## Target band gap for SiGe2SnO8 (P2/m) and the biaxial strain in the (001) plane that yields it

Search for SiGe2SnO8 (P2/m): at what biaxial strain in the (001) plane is the band gap equal to 1.67 eV, within 0.01 eV? Each run is a PBEsol calculation in Quantum ESPRESSO 7.5. Runs are available only at -1, -0.5, 0, +0.5 and +1 %.

At 0 %, the first run gives 1.73 eV. That is too high. One run does not show which way to go. A second run is made at −0.5 %. It gives 1.81 eV. The last two runs, joined by a straight line, point to about +0.38 %. The closest available setting is +0.5 %, which gives 1.67 eV. This meets the target of 1.67 eV. No further runs.